### Finding the strain along [100] under uniaxial stress that gives TaNbV2N4 (Pm) a desired volume per atom

Suppose we need the volume per atom of TaNbV2N4 (Pm) to be 9.887 Å³, within 0.008 Å³. Calculations with PBE in VASP tell us which strain along [100] under uniaxial stress achieves this. Calculations are available only at the following settings: -1.5, -0.75, 0, +0.75 and +1.5 %.

Starting at 0 %, the result is 9.868 Å³. With the result too low, we can rely on a simple physical fact: stretching a crystal usually gives it more volume. The setting that this suggests next is +0.75 %, and it gives 9.909 Å³. Neither 0 % nor +0.75 % gives a result within the tolerance, although the target of 9.887 Å³ lies between their results. Since they are neighbouring settings, there is nothing left to try. We report 0 % as the closest, with 9.868 Å³, and note that a straight line between the two results reaches the target near +0.35 %.